At which pressure does the lattice parameter c of CuSn (NiAs type) reach 4.962 Å, to within 0.008 Å? We answer this with SevenNet-0 calculations in SevenNet 0.13.0. Runs are possible only at the following settings: 0, 3, 6 and 9 GPa.

At 0 GPa, the first result is 5.066 Å. Our value is too high. It is known that pressure usually shortens the lattice parameters. Following that, we try 6 GPa and obtain 4.960 Å. This is within the tolerance, so the search ends here.